For CsInCl4 (P4_2/nmc), which pressure gives a lattice parameter c of 7.9756 Å within 0.0600 Å? Calculations with PBEsol in GPAW 26.7.0 decide. Only the settings 0, 2, 4 and 8 GPa are available for calculation.

First result, at 0 GPa, is 8.7218 Å. It is known that pressure usually shortens the lattice parameters. With the value too high, the search moves to 2 GPa, which gives 8.2578 Å. Estimate (straight line, last two runs): 3.2 GPa. Available setting closest to it: 4 GPa, with 7.9775 Å. That meets the target of 7.9756 Å within the tolerance, so no further run is needed.